The question here is which of 13 films that contain hafnium has a density of states near the Fermi level of 1.0 states/eV per atom, within 0.1 states/eV per atom, with the density of states near the Fermi level calculated for one candidate at a time at the PBE level in Quantum ESPRESSO 7.5. The mean nearest-neighbour distance of each candidate is known from earlier calculations and is listed in the following table.

| candidate | crystal structure | film | mean nearest-neighbour distance (Å) |
|---|---|---|---|
| HfTiSi4(001) | – | 9 Å, Hf at the surface | 2.58 |
| ZrHfSi4(010) | Amm2 | 5.5 Å | 2.54 |
| HfTaSi(110) | Fmmm | 6.7 Å | 2.66 |
| HfSi(010) | Pnma | 7.6 Å | 2.55 |
| SrHfRu2Ge2(100) | Pmn2_1 | 6.6 Å | 2.57 |
| HfMoSi(001) | Pnma | 4.1 Å | 2.59 |
| HfC(001) | rock salt | 4.6 Å | 2.21 |
| HfTi3N4(110) | P4/mmm | 10.9 Å | 2.09 |
| Hf3TiC2N2(110) | P4mm | 6.8 Å | 2.18 |
| HfWN2(11-20) | P-6m2 | 3.7 Å | 2.04 |
| HfTa2NbO8(010) | Imm2 | 10.5 Å | 1.98 |
| HfTiC2(010) | Pmmn | 9.1 Å | 2.19 |
| HfTiSi2(010) | Pmc2_1 | 10.3 Å | 2.52 |

The choice of candidates was guided by earlier results for films that contain hafnium, in which a larger mean nearest-neighbour distance is mostly accompanied by a higher density of states near the Fermi level. HfTa2NbO8(010) is taken as the first candidate and yields 0.4 states/eV per atom. The value lies below the target, which points to a candidate whose mean nearest-neighbour distance is larger. For ZrHfSi4(010), with 2.54 Å, the result is 0.8 states/eV per atom. Because the last value is too low, HfTaSi(110) is chosen next for its larger mean nearest-neighbour distance of 2.66 Å, yielding 1.0 states/eV per atom. The crystal thus satisfies the requirement, and the search concluded after three runs.